This part of the data set records a search for the share of S replaced by Te that brings the lattice parameter b of Zr2Hf2Se3S5 (single layer) to 13.42 Å, to within 0.04 Å, using calculations with SevenNet-l3i5 in SevenNet. Runs can be carried out at 0, 20, 60, 80 and 100 % and at no other settings.

A first calculation at 0 % returns 12.86 Å. The search began at one end of the settings, where the result turned out too low. Only one direction was left open after that, and the following run, at 20 %, gave 12.98 Å.

Drawing a straight line through the two most recent results puts the target at about 93 %. The closest setting that can be used is 100 %, which gives 13.60 Å. From a straight line through the previous two points, the target should lie at about 77 %. The run at 80 %, the closest setting available, returns 13.44 Å. This meets the target of 13.42 Å within the tolerance, and the search stopped after four runs in total.